**Tuning the Debye temperature of NbN (I4_1md) by share of Nb replaced by Ta**

The task is to locate the share of Nb replaced by Ta at which NbN (I4_1md) reaches a Debye temperature of 605 K, with a tolerance of 10 K. Calculations were done with SevenNet-0 in SevenNet. Only the following settings can be checked: 0, 25, 50, 75 and 100 %.

First, at 50 %: 537 K.

That is too low, and one run does not show which way to go. A second run at 25 % gives 579 K.

A straight line through the last two runs reaches the target at about 10 %. The nearest available setting is 0 %, which gives 633 K.

Result of the search: no setting found. The target, 605 K, falls between the values for the neighbouring settings 0 % and 25 %, and neither is close enough. 25 % is nearer, at 579 K. Interpolating linearly, the target would be reached at about 13 %.